### Matching a target minimum direct gap of Zr3HfO8 (P-4m2) through adjustment of the strain along [001] under uniaxial stress

This section seeks the strain along [001] under uniaxial stress for which Zr3HfO8 (P-4m2) attains a minimum direct gap of 6.135 eV, allowing a deviation of 0.006 eV. The minimum direct gap is calculated with HSE06@PBE using GPAW. The calculations were performed on crystal structures that had first been relaxed with PBE. Runs were possible at -2.4, -1.6, -0.8 and 0 % only, and the discussion below is confined to these settings.

At −1.6 %, the initial calculation yields a value of 6.118 eV. Because the value is too low and one run does not show which way to move, a second setting, −2.4 %, is tried. The result there is 6.035 eV. Because the direction of the last step was wrong, the following run is placed at 0 %, on the other side, and yields 6.162 eV. Drawing a straight line through the two most recent results, the target would be met at approximately −0.51 %. The calculation is therefore made at −0.8 %, the nearest available setting, and gives 6.139 eV. This lies within the tolerance, and the search therefore ends after four runs.

The runs described above are collected in the table below, in the order in which they were carried out.

| strain (%) | minimum direct gap (eV) |
|---|---|
| −1.6 | 6.118 |
| −2.4 | 6.035 |
| 0 | 6.162 |
| −0.8 | 6.139 |